Band gap of YAgO2 (P6_3/mmc) versus biaxial strain in the (0001) plane: search for a target value

The aim is to find the biaxial strain in the (0001) plane at which the band gap of YAgO2 (P6_3/mmc) reaches 2.435 eV, within 0.004 eV. Calculations with PBEsol in GPAW are used. All structures had been relaxed with PBE before these calculations. Results can be obtained for 0, +1.2, +2.4 and +3.6 %, but not for intermediate or other settings.

The first run, at +3.6 %, gives 2.516 eV.

With the value of the first run too high at the extreme setting, the search can proceed in one direction only. It continues with +1.2 %, giving 2.475 eV.

Continuing in the same direction, a run at 0 % gives 2.435 eV.

The result is within tolerance, which ends the search after three runs.